**Pressure required for a target mean nearest-neighbour distance in YNbTe2Se2 (P-6m2)**

At which pressure does the mean nearest-neighbour distance of YNbTe2Se2 (P-6m2) come to 2.775 Å, within 0.003 Å? Calculations with r2SCAN+D3(BJ) in VASP answer this. Runs are possible at 0, 2, 4, 6 and 8 GPa and at no other setting.

The search begins at 0 GPa. The result is 2.818 Å. The value so far is too high. Since pressure usually brings the atoms closer together, the next run moves to 4 GPa, which gives 2.786 Å. The straight line through the last two points crosses the target at about 5.4 GPa. Running at 6 GPa, the closest available setting, gives 2.773 Å. That is within the accepted range of the target, so the search finishes here.